At which strain along [110] under uniaxial stress does the transverse strain of BeSe (zinc blende) reach 0.19 %, within 0.04 %? Calculations with PBEsol in VASP 6.6.1 are used to find out. Runs can be done only at -2, -1, +1 and +2 %, and at no other settings.

At +2 %, the first result is -0.43 %.
The value so far is too low. Since a crystal that is stretched in one direction usually shrinks across it, the next run uses +1 %, which gives -0.21 %.
Using a straight line through the two latest runs, the estimate is about -0.8 %. The nearest setting available is -1 %. Result: 0.21 %.
That falls within tolerance, which finishes the search in three runs.

For reference, the runs described so far are collected below in the order in which they were made.

```
strain (%)  transverse strain (%)
2                           -0.43
1                           -0.21
-1                           0.21
```